The pressure is sought at which the band gap of AlInCdTe4 (I-4) reaches 1.078 eV, within 0.020 eV. This is answered by calculations with PBEsol in VASP. Calculations can be carried out at 0, 1, 2 and 3 GPa, and at no other settings.

The starting point is 0 GPa. There, 1.183 eV is found.

Too high a value was returned by the first run. That run had been made at an extreme setting. For this reason the remaining candidates all lie on one side, and 2 GPa is taken next. The result is 1.027 eV.

From a linear estimate, the target is expected near 1.3 GPa. So 1 GPa is used, as the closest setting. The result is 1.111 eV.

Between 1 GPa and 2 GPa, no further settings are available. The target of 1.078 eV falls between their results, but neither is within the tolerance. The closer value, 1.111 eV, is given by 1 GPa. By a straight line between the two results, the target would be reached at about 1.4 GPa.